Which of 14 crystals that contain phosphorus has a minimum direct gap of 6.7 eV, within 0.1 eV? The minimum direct gap is calculated with G0W0@PBE in VASP 6.6.1, one candidate at a time. Before these calculations, the structures had been relaxed with a different method, PBEsol. The mean atomic mass of each candidate is already known and listed below.

| candidate | mean atomic mass (u) |
|---|---|
| NaPN2 (I-42d) | 20 |
| Al2GaP3 (I-4m2) | 36 |
| Ga3InP4 (P3m1) | 56 |
| AlP (wurtzite) | 29 |
| Ga4SbAs2P (P-42m) | 73 |
| AlInP2 (R3m) | 51 |
| AlGa3AsP3 (P3m1) | 50 |
| AlIn2P3 (P3m1) | 58 |
| Mg3AsP (Cmme) | 36 |
| Al5As4P (R3m) | 47 |
| GaIn3P4 (Amm2) | 67 |
| In3AsP2 (I-4m2) | 80 |
| BaLiP (P-62m) | 58 |
| Al2GaInP4 (P3m1) | 45 |

For crystals that contain phosphorus, earlier results suggest that a higher mean atomic mass usually comes with a smaller minimum direct gap, so the choice follows that trend.

We start with AlGa3AsP3, which gives 1.9 eV. The value is too low. Moving to a lower mean atomic mass, we calculate NaPN2, whose mean atomic mass is 20 u, and obtain 6.7 eV. With a result this close to 6.7 eV, this crystal is the one looked for, and the search is complete.